The 11 crystals that contain strontium are searched for a bulk modulus of 116.3 GPa, within 5.0 GPa, by calculating one candidate at a time with PBEsol in VASP. Earlier calculations provide the formation energy of every candidate, listed below.

```
candidate   structure  formation energy (eV/atom)
SrZr2PbO6        Cmmm                      -2.978
SrTiNiAs2       I-4m2                      -0.906
Sr2GaSbO6       Fm-3m                      -2.338
BaSrNbAlO6      F-43m                      -3.120
SrFe2P2        I4/mmm                      -0.918
SrLa          WC type                       0.168
SrGaSnH          P3m1                      -0.511
Sr2PdO3          Immm                      -2.162
SrAg2Ge2       I4/mmm                      -0.382
SrCaNb2O6      P4/mmm                      -2.919
SrZrO3           Pnma                      -3.416
```

The choice is guided by earlier results for crystals that contain strontium: where the formation energy is higher, the bulk modulus is mostly lower. The search starts with SrGaSnH, whose bulk modulus comes out as 44.2 GPa. Too low, hence a lower formation energy. Sr2PdO3, at -2.162 eV/atom, gives 110.5 GPa. The last two results, joined by a straight line, reach the target at a formation energy of about -2.306 eV/atom. Of the remaining crystals, Sr2GaSbO6 with -2.338 eV/atom is closest. It gives 163.5 GPa. Search ended without a match after three runs. From the results and the search rule, the wanted crystal should have a formation energy between -2.338 eV/atom and -2.162 eV/atom, but no untried candidate falls in that range. Closest result: Sr2PdO3, at 110.5 GPa.